Let's find, for ScAl2BiO6 (R3), the biaxial strain in the (0001) plane at which the volume per atom is 10.53 Å³, allowing 0.02 Å³ either way. The calculations are done with r2SCAN in VASP. Our options for the calculation are 0, +1, +2 and +3 %. Any answer has to be one of these.

Starting with +3 %, the result is 10.83 Å³. So far the result is too high. We know that stretching a crystal usually gives it more volume. That points us to +1 %, which comes out at 10.53 Å³. That is within the tolerance, so we stop.